We want the share of Zr replaced by Nb at which ZrO2 (Pca2_1) has a lattice parameter a of 5.223 Å, within 0.002 Å. The calculations for this are done with PBEsol in the unnamed plane-wave code. The available settings are 0, 6.25, 12.5 and 25 %, and runs can only be done at these values.

The first run, at 6.25 %, gives 5.249 Å. The result is too high, but a single run does not show which way to move. A second run at 12.5 % gives 5.240 Å.

The linear estimate from the last two runs is about 24.3 %. The closest setting we can use is 25 %, which gives 5.222 Å. That is close enough to the target of 5.223 Å, so the search stops here after three runs.